# Finding the biaxial strain in the (111) plane that gives ScRu (CsCl type) the wanted maximum zone-centre phonon frequency without LO shift

The question was which biaxial strain in the (111) plane brings the maximum zone-centre phonon frequency without LO shift of ScRu (CsCl type) to 222 cm⁻¹, give or take 1 cm⁻¹. I answered it with PBEsol runs in VASP 6.6.1. Keep in mind that the settings are limited to 0, +1, +2 and +3 %.

At 0 %, the result was 220 cm⁻¹.

Since the first setting sits at the edge of the range and fell short, only one direction is open. I ran +1 % next. The result is 223 cm⁻¹. This lies within the tolerance of the target. The search took two runs.